Task for Li8GeO6 (P6_3cm): tune the strain along [1-100] under uniaxial stress until the transverse strain hits 0.323 %, within 0.030 %. All runs use rigid-ion Morse in LAMMPS. We can run the calculations only at -1, -0.5, +0.5 and +1 %.

Starting point +1 %. Result: -0.329 %. So far the value is too low, and a crystal that is stretched in one direction usually shrinks across it. This points to -0.5 % as the next setting. It gives 0.159 %. We fit a straight line to the last two runs, which hits the target near -1.00 %. The run at -1 %, closest to that, gives 0.321 %. The result falls within the tolerance, and the search ends.